Screening crystals that contain selenium for a target mean nearest-neighbour distance

Which of 14 crystals that contain selenium has a mean nearest-neighbour distance of 2.42 Å, within 0.01 Å? We calculate the mean nearest-neighbour distance one candidate at a time with PBE+D3(BJ) in VASP. Known values of mean atomic mass for all candidates are given below.

| candidate | mean atomic mass (u) |
|---|---|
| Ga6In6TeSe5S6 (P31m) | 76 |
| Hf4Te3Se5 (Cm) | 124 |
| PtSiTeSe2S (Cm) | 90 |
| Se5S4 (P1) | 58 |
| SiSe2 (rutile) | 62 |
| HfPt2TeSeS4 (Cm) | 100 |
| BiSbSe3 (C2/m) | 114 |
| AlSbTeSe2 (R3m) | 87 |
| BiSb3TeSe2S3 (Cm) | 96 |
| Al2Ga4Se3S3 (Cm) | 55 |
| Mo2TeSe2S (R3m) | 85 |
| Zn2Ge2Te3Se3 (Cm) | 90 |
| TiSn3Se4S4 (P3m1) | 71 |
| NbWSeS3 (P3m1) | 75 |

Among crystals that contain selenium, a higher mean atomic mass has mostly gone with a larger mean nearest-neighbour distance in earlier results, and this guides the search. First, HfPt2TeSeS4 is calculated: 2.45 Å. The result exceeds the target. Next is BiSb3TeSe2S3, with a lower mean atomic mass of 96 u, which yields 2.77 Å. Contrary to the rule of thumb, BiSb3TeSe2S3 moved the result away from the target. The mean atomic mass alone does not decide, and the search goes on. Since the value lies above the target, we turn to Al2Ga4Se3S3, whose mean atomic mass is lower at 55 u. It gives 2.36 Å. The linear estimate is a mean atomic mass of about 61 u. SiSe2, whose mean atomic mass is 62 u, comes nearest and gives 2.42 Å. This crystal meets the target of 2.42 Å, ending the search after four runs.